The question is which of 8 crystals that contain niobium has a formation energy within 0.030 eV/atom of −0.283 eV/atom. Calculations with PBE in ABINIT 10.8.3 are made for one candidate after another. The table below lists the volume per atom for each candidate. The values come from earlier calculations.

| candidate | volume per atom (Å³) |
|---|---|
| ZrNb5 (P2/m) | 18.87 |
| ZrTi2NbO8 (I-4m2) | 12.22 |
| Nb2BAs (P6_3/mmc) | 14.96 |
| Nb2AsC (P6_3/mmc) | 14.43 |
| TiNb3 (Fm-3m) | 17.86 |
| NbWMo2 (P2/m) | 16.38 |
| TiTaNbAl9 (Fmm2) | 15.95 |
| TaNbRu2 (P4/mmm) | 16.10 |

The choice of candidates rests on earlier results for crystals that contain niobium. In these, the formation energy is mostly higher where the volume per atom is larger.

The first candidate, ZrNb5, gives 0.039 eV/atom. Since the result lies above the target, a crystal with a smaller volume per atom is taken next: NbWMo2, at 16.38 Å³, which gives −0.069 eV/atom. The result is above the target. The next candidate, TiTaNbAl9, has a smaller volume per atom of 15.95 Å³ and gives −0.387 eV/atom. A straight line through the last two results puts the target at a volume per atom of about 16.09 Å³. Of the crystals left, TaNbRu2 comes nearest (16.10 Å³) and gives −0.279 eV/atom. The target was −0.283 eV/atom, and this result lies within the tolerance. This crystal is therefore the one that was sought.